**Solution: choosing one of the crystals that contain aluminium by its minimum direct gap**

I search 12 crystals that contain aluminium for a minimum direct gap of 3.269 eV, allowing 0.100 eV. One candidate at a time, I compute the minimum direct gap with PBE in Quantum ESPRESSO 7.5.

For each candidate I already know the volume per atom from earlier calculations:

```
candidate,volume per atom (Å³)
LuSc3AlN5 (R3m),11.23
LuScAl2O6 (I-42m),9.73
Al2SbP (R3m),25.21
AlAgTe2 (I-42d),31.54
ScAlInBiO6 (R3),13.72
Al2GaInP4 (Cm),22.12
Al5AsP4 (I-4m2),21.37
AlAuMo2O8 (P2),11.44
AlGaO3 (R32),9.43
Al2GaN3 (P-3m1),8.88
La2LuAl3O9 (Cmmm),10.66
AlSbO4 (P3_121),16.37
```

I choose using a trend from earlier results for crystals that contain aluminium: where the volume per atom is larger, the minimum direct gap is mostly smaller. The first candidate is AlSbO4. Its minimum direct gap is 2.753 eV. The value is too low, so the next candidate is ScAlInBiO6, with a smaller volume per atom of 13.72 Å³. It yields 3.253 eV. That matches the target of 3.269 eV within the tolerance, so I stop here.